To locate the share of Al replaced by Fe at which AlCo (CsCl type) attains a density of 6.221 g/cm³ within 0.100 g/cm³, we performed PBE calculations in VASP 6.6.1 at several settings. Only the settings 0, 33.3, 66.7 and 100 % are admissible in the runs, which means that the search proceeds over these values alone.

The first run, at 33.3 %, gives 6.866 g/cm³. This value is too high, and since a single run does not show which way to go, a second run is made at 66.7 %. It gives 7.549 g/cm³. Fitting a straight line to the last two results suggests a setting of about 2 %. The run at 0 %, which is closest to this estimate, gives 6.156 g/cm³. That is close enough to the target, so the search stops at this point, having taken three runs.